### Screening crystals of four elements for a target volume per atom

Goal: a volume per atom of 12.39 Å³, within 0.60 Å³, among 12 crystals of four elements. Candidates are run singly with PBEsol in VASP 6.6.1.

The candidates, with their known mean atomic mass:

| candidate | mean atomic mass (u) |
|---|---|
| HfPtSiP (P4/nmm) | 108.16 |
| YAl2InN4 (Cm) | 39.21 |
| Ga2CdGeN4 (I-4) | 47.56 |
| Al2GaInN4 (P4/mmm) | 36.82 |
| Mn2CdCuSb2 (R3m) | 88.23 |
| InCdTeSe (P4/mmm) | 108.45 |
| Ba4GeTe4Se (R3m) | 121.13 |
| Ta5Ge3PbC3 (P3m1) | 113.82 |
| HfTa4NbSi12 (I222) | 74.01 |
| CaYCu3S4 (P-43m) | 49.76 |
| LaYTi2O6 (Fm-3m) | 41.95 |
| SrCaCd2O4 (P4/mmm) | 52.06 |

Earlier results for crystals of four elements mostly pair a higher mean atomic mass with a larger volume per atom. The next candidate is chosen on that basis. The search starts with LaYTi2O6: volume per atom is 11.64 Å³. The value is too low. Ga2CdGeN4, whose mean atomic mass is higher at 47.56 u, gives 12.17 Å³. This is close enough to 12.39 Å³. The crystal sought has been found after two runs.